Crystals of two elements screened for longitudinal speed of sound

The search looks among 8 crystals of two elements for one with a longitudinal speed of sound of 3.82 km/s ± 0.20 km/s. Candidates are calculated one by one with LDA in VASP. Values of mean nearest-neighbour distance from earlier calculations are available for all candidates and are shown in the following table.

\begin{tabular}{lrr}
\hline
candidate & structure & mean nearest-neighbour distance (Å) \\
\hline
VB & rock salt & 2.107 \\
MnMo & CsCl type & 2.542 \\
NbP & I4\_1md & 2.509 \\
MnFe2 & CdI2 type & 2.396 \\
AuPd & P4/mmm & 2.786 \\
NbAs & I4\_1md & 2.591 \\
MgHg & CsCl type & 2.940 \\
RuAs2 & Pnnm & 2.423 \\
\hline
\end{tabular}

Earlier results for crystals of two elements show that those with a larger mean nearest-neighbour distance mostly have a lower longitudinal speed of sound. This guides the choice of candidates. Candidate 1, VB, yields 9.28 km/s. Too high. Next is AuPd, whose mean nearest-neighbour distance is larger at 2.786 Å. Result: 4.16 km/s. The result exceeds the target. Moving to a larger mean nearest-neighbour distance, we take MgHg (2.940 Å), which gives 2.97 km/s. After three runs, the search ends without a match. The results and the guiding rule place the required mean nearest-neighbour distance between 2.786 Å and 2.940 Å, but no untried candidate falls in that interval. The nearest value came from AuPd, with 4.16 km/s.